Goal: a net spin moment per atom of 1.459 μB ± 0.006 μB for FeCo2Ni2 (C2/m), by varying the thickness of a film with (100) faces. Calculations: PBEsol, the unnamed code. Runs can be made at 3.5, 7.1, 10.6 and 14.2 Å only.

The first run, at 10.6 Å, gives 1.480 μB.

Too high, but which way to go is not yet known. At 14.2 Å: 1.455 μB.

The target of 1.459 μB is met within the tolerance, and the search stops here.